At which strain along [001] under uniaxial stress does the volume per atom of CoPt3Si8 (Cmmm) come to 15.37 Å³, to within 0.01 Å³? We answer this question with PBE calculations in CP2K. The search is restricted to the settings at which runs can be performed, namely -1.5, 0, +1.5 and +3 %.

The calculation at 0 %, our starting point, gives 15.41 Å³. Because stretching a crystal usually gives it more volume, a result that is too high tells us on which side of the current setting to look. The next run uses −1.5 % and yields 15.34 Å³. The settings −1.5 % and 0 % are neighbours, and their results bracket the target of 15.37 Å³. Neither result, however, lies within the tolerance. The closer of the two is −1.5 %, with 15.34 Å³. A straight line between the two results reaches the target at about −0.9 %.